Screening of crystals that contain cobalt for a target minimum direct gap

Among 8 crystals that contain cobalt, the one with a minimum direct gap of 0.95 eV, within 0.05 eV, is sought. The minimum direct gap is calculated for one candidate at a time with LDA in ABINIT 10.8.3. The volume per atom of each candidate, known from earlier calculations, is listed in the following table.

```
candidate              volume per atom (Å³)
VCoSi (half-Heusler)                   12.5
ZrCoBi (half-Heusler)                  18.8
CoAgO2 (P6_3/mmc)                      10.3
ZrCoAs (half-Heusler)                  15.6
TiCoSb (half-Heusler)                  16.0
ZrCoSb (half-Heusler)                  17.8
NaCoO2 (R-3m)                           8.9
ZrCoP (half-Heusler)                   14.6
```

The choice of the next candidate was guided by earlier results for crystals that contain cobalt, according to which the minimum direct gap mostly rises with the volume per atom.

1. Starting with ZrCoSb, a value of 1.78 eV is obtained.
2. Since the value is too high, the search moves to a smaller volume per atom. For VCoSi, with 12.5 Å³, 0.94 eV is obtained.

This crystal is thus the one sought, and no further candidates were calculated. In total, two runs were made.